# Finding the share of Al replaced by In that sets the volume per atom of Al2PN (P3m1)

Question: at which share of Al replaced by In does the volume per atom of Al2PN (P3m1) reach 19.01 Å³, within 0.30 Å³? We answer this with PBE calculations in the unnamed plane-wave code. Runs can be done at 0, 16.7, 66.7, 83.3 and 100 % and nowhere else. Any answer has to come from one of these settings.

The search begins at 0 %, with a result of 15.27 Å³.

Run one sat at the edge of the available settings. The value it gave was too low. So the search can only move one way from here. Next up is 66.7 %, which gives 18.83 Å³. That is within the tolerance of the target. The search ends here.